The search runs over 17 crystals that contain phosphorus. The target elastic constant C11 is 456 GPa, within 10 GPa. One candidate at a time gets a PBEsol calculation in GPAW 26.7.0.

From earlier calculations, we already know the volume per atom of each candidate. Here they are.

| candidate | structure | volume per atom (Å³) |
|---|---|---|
| CsNa2P | Heusler | 26.605 |
| ScCdPS | R3m | 24.878 |
| ScNiP | half-Heusler | 14.756 |
| NbP | I4_1md | 15.543 |
| Al3SbP2 | P3m1 | 23.134 |
| Al3AsP2 | I-4m2 | 21.303 |
| In2AsP | R3m | 26.630 |
| AlB2AsP2 | I-4m2 | 15.004 |
| Al2SbP | P-4m2 | 24.491 |
| CsBe4P3 | P4/mmm | 16.646 |
| Na2Mg2SbP | P4mm | 23.969 |
| AlIn2AsP2 | I-4m2 | 24.377 |
| In3SbP2 | P3m1 | 28.087 |
| BP | zinc blende | 11.563 |
| Be2GeSnP4 | I-4 | 18.471 |
| MgAgP | half-Heusler | 18.399 |
| Ru2P | antifluorite | 13.830 |

Earlier results give us a hint for crystals that contain phosphorus. Those with a larger volume per atom mostly have a lower elastic constant C11. We let this guide the choice. First up is CsNa2P, which gives 46 GPa. That is too low. So we want a crystal whose volume per atom is smaller. We take Ru2P, with a volume per atom of 13.830 Å³. It gives 453 GPa. That is close enough to the target. This crystal is the one, and it took two runs to find.